**Locating a prescribed work function within a set of films with (10-10) faces**

We seek a crystal with a work function of 4.17 eV, within 0.08 eV, among 14 films with (10-10) faces. Each candidate is calculated in turn with r2SCAN, using VASP.

Earlier calculations give the mean nearest-neighbour distance of each candidate. The values are listed below.

```
candidate	crystal structure	film	mean nearest-neighbour distance (Å)
LaInPt(10-10)	P-62m	13.2 Å	2.90
BaMg2(10-10)	P6_3/mmc	17.0 Å	3.34
NbN(10-10)	NiAs type	7.5 Å	2.16
ZrV2N3(10-10)	P-3m1	10.5 Å	2.00
Al5Mo(10-10)	P6_322	8.5 Å	2.66
TiMoN2(10-10)	P-3m1	4.9 Å	2.04
MgZn2(10-10)	P6_3/mmc	13.4 Å	2.69
TiMoC2(10-10)	R-3m	4.4 Å	1.98
Ta2NbC3(10-10)	P-3m1	10.9 Å	2.12
HfReSi(10-10)	P-62m	12.0 Å	2.56
YOs2(10-10)	P6_3/mmc	4.5 Å	2.65
NiAs(10-10)	NiAs type	6.2 Å	2.35
ZrOs2(10-10)	P6_3/mmc	9.0 Å	2.63
PtTe(10-10)	NiAs type	3.7 Å	2.75
```

In films with (10-10) faces, the work function and the mean nearest-neighbour distance have mostly varied in opposite directions in earlier results. The search relies on this tendency when choosing candidates. ZrV2N3(10-10) is calculated first. The result is 4.35 eV. This result is too high. A crystal with a larger mean nearest-neighbour distance is taken next. This is Ta2NbC3(10-10), with a mean nearest-neighbour distance of 2.12 Å, and it gives 4.22 eV. It meets the target of 4.17 eV within the tolerance. The search ends after two runs.